The c-axis lattice thermal conductivity at 300 K of crystals that contain lithium and the search for a specified value

The task is to identify which of 12 crystals that contain lithium has a c-axis lattice thermal conductivity at 300 K of 4 W/(m K), within 1 W/(m K). The c-axis lattice thermal conductivity at 300 K is calculated with PET-OMAD-S in UPET 0.3.1, one candidate at a time. The following table gives the known mean atomic mass for every candidate.

| candidate | mean atomic mass (u) |
|---|---|
| LiGeBO4 (I-4) | 22 |
| KLiMgTe2 (I-4m2) | 65 |
| LiAlO2 (R-3m) | 16 |
| LiCoO2 (R-3m) | 24 |
| KLiCdTe2 (I-4m2) | 83 |
| LiBeP (P4/nmm) | 16 |
| CsLiS (P4/nmm) | 57 |
| NaLiTe (P4/nmm) | 53 |
| KLiTe (P4/nmm) | 58 |
| CsLiTe (P4/nmm) | 89 |
| KLiZnTe2 (I-4m2) | 73 |
| LiSiBO4 (I-4) | 16 |

Earlier results for crystals that contain lithium show that those with a higher mean atomic mass mostly have a lower c-axis lattice thermal conductivity at 300 K. This guides the choice of candidates.

The first candidate is KLiCdTe2, with a calculated c-axis lattice thermal conductivity at 300 K of 0 W/(m K).

This is too low, so a crystal with a lower mean atomic mass is taken next. The choice is KLiMgTe2, with a mean atomic mass of 65 u, and it gives 0 W/(m K).

As the result falls short of the target, the next candidate should have a lower mean atomic mass. NaLiTe, at 53 u, is chosen and yields 2 W/(m K).

Since the result is too low, the search moves to a lower mean atomic mass. The candidate LiCoO2, whose mean atomic mass is 24 u, gives 8 W/(m K).

On the basis of the results so far and the rule that guided the search, the wanted crystal should have a mean atomic mass between 24 u and 53 u. None of the remaining untried candidates lies in that range, so the search ends here without a match. The closest result was that of NaLiTe, with 2 W/(m K).